Using PET-MAD-S 1.6 in UPET, we looked for the pressure at which the volume per atom of Zr3HfS8 (P-4m2) comes to 20.827 Å³, allowing a deviation of 0.070 Å³. Calculations are available only at 0, 1.5, 3 and 6 GPa, so the answer is limited to these settings.

At 0 GPa, the starting point, the result is 21.002 Å³. The value so far is too high, and since pressure lowers the volume per atom, the next run moved to 3 GPa, which gave 20.350 Å³. A straight line through the last two runs reaches the target at about 0.8 GPa. The nearest available setting is 1.5 GPa, which gives 20.663 Å³. The search ends without a match. The settings 0 GPa and 1.5 GPa are neighbours, and the target of 20.827 Å³ falls between their results, yet both miss the tolerance. The closest result, 20.663 Å³, comes from 1.5 GPa. Interpolating linearly between the two suggests about 0.8 GPa.